**A target formation energy among crystals of space group R3m**

Which of 13 crystals of space group R3m has a formation energy of −0.468 eV/atom, within 0.050 eV/atom? We calculate the formation energy for one candidate at a time, with MACE-MPA-0+D3(BJ) in MACE 0.3.16.

Here is the mean nearest-neighbour distance of each candidate, as known from earlier calculations.

| candidate | mean nearest-neighbour distance (Å) |
|---|---|
| Sc2Te2Se | 2.771 |
| Ga2PN | 2.093 |
| GaInSb2 | 2.699 |
| CuSiPS | 2.174 |
| Sc2Al2InN5 | 2.155 |
| Na2TaNbO6 | 2.058 |
| In3TlCdAs4Se | 2.641 |
| Al2TeSe | 2.536 |
| Ga2In3As3P2 | 2.493 |
| ZnGa2S4 | 2.314 |
| CsBrO3 | 1.996 |
| Al7Sb3As4 | 2.500 |
| SbAsTeSe2 | 2.786 |

We draw on earlier results for crystals of space group R3m. In these, a larger mean nearest-neighbour distance mostly means a higher formation energy. That steers the choice.

The first candidate is In3TlCdAs4Se. Its formation energy comes out as −0.186 eV/atom.

Too high. Al2TeSe has a smaller mean nearest-neighbour distance, 2.536 Å. Its result is −0.454 eV/atom.

That matches the target of −0.468 eV/atom, and we stop here after two runs.